Which biaxial strain in the (001) plane gives SiGe (zinc blende) a volume per atom of 21.43 Å³ within 0.04 Å³? Calculations with PBEsol in VASP answer this. Runs are restricted to -1.6, -0.8, 0, +0.8 and +1.6 %, with no intermediate settings possible.

The search begins at +1.6 %, with a result of 21.66 Å³.

The current value is too high. It is known that stretching a crystal usually gives it more volume. Accordingly, +0.8 % comes next and yields 21.45 Å³. The run at +0.8 % gives 21.45 Å³, which is close enough to 21.43 Å³. In total, two runs were needed.